## Finding a target effective hole mass among crystals that contain sulfur

This part of the data set asks which of 8 crystals that contain sulfur has an effective hole mass of 0.7 mₑ, within 0.1 mₑ. The effective hole mass is calculated for one candidate at a time with PBEsol in SIESTA 5.4.2. For each candidate, the minimum direct gap is already known from previous calculations. These values are listed below.

\begin{tabular}{lr}
\hline
candidate & minimum direct gap (eV) \\
\hline
Zn3Hg3Se2S4 (P3m1) & 0.4 \\
CdZnS2 (P6\_3mc) & 1.5 \\
Ba3SeS2 (P-6m2) & 2.3 \\
Zn3Cd2Se2S3 (R3m) & 1.3 \\
NbCu3Se2S2 (Cmm2) & 1.9 \\
GaAgHg2S4 (Pmn2\_1) & 0.4 \\
NbSbS4 (I-4) & 0.6 \\
Zn2Hg2SeS3 (P3m1) & 0.5 \\
\hline
\end{tabular}

For crystals that contain sulfur, the minimum direct gap and the effective hole mass have mostly risen together in earlier results. Those with a larger minimum direct gap tend to have a larger effective hole mass, and this guides the choice.

For the first candidate, NbSbS4, the calculation gives 0.5 mₑ.

To bring the result up, the search picks a crystal with a larger minimum direct gap: CdZnS2 (1.5 eV). It gives 0.4 mₑ.

With CdZnS2, the result went the wrong way. This shows that the minimum direct gap is not the only factor, and the search continues from here. To bring the result up, the search picks a crystal with a larger minimum direct gap: NbCu3Se2S2 (1.9 eV). It gives 0.6 mₑ.

This crystal meets the target of 0.7 mₑ, which ends the search.